### Target effective hole mass among crystals that contain calcium

It is to be determined which of 9 crystals that contain calcium reaches an effective hole mass of 0.989 mₑ, with a tolerance of 0.050 mₑ. The calculations are run one candidate at a time in VASP, with revTPSS. The minimum direct gap of each candidate, known from earlier calculations, is listed in the table below.

| candidate | structure | minimum direct gap (eV) |
|---|---|---|
| Ca2GeO4 | I4/mmm | 3.829 |
| Ca2ZrTiO6 | P4/mmm | 2.088 |
| SrCaTeS | R3m | 2.333 |
| CaZn2P2 | P-3m1 | 1.164 |
| SrCaSn2O6 | Fm-3m | 1.617 |
| Ca2Ta2O7 | Fd-3m | 2.355 |
| CaZn2N2 | P-3m1 | 0.645 |
| Ca2PBr | P-6m2 | 1.586 |
| CaZn2As2 | P-3m1 | 0.610 |

Among crystals that contain calcium, a larger minimum direct gap has mostly been found together with a larger effective hole mass in earlier results. The choice of the next candidate was guided by this.

A first calculation for CaZn2P2 yields 0.227 mₑ. With the result below the target, Ca2Ta2O7 is calculated next, as its minimum direct gap of 2.355 eV is larger. This yields 1.632 mₑ. Following a straight line through the last two results, a minimum direct gap of about 1.810 eV should fit. SrCaSn2O6, with 1.617 eV, is the nearest remaining and gives 0.983 mₑ. This crystal is therefore the one that was sought, and the search ends after three runs.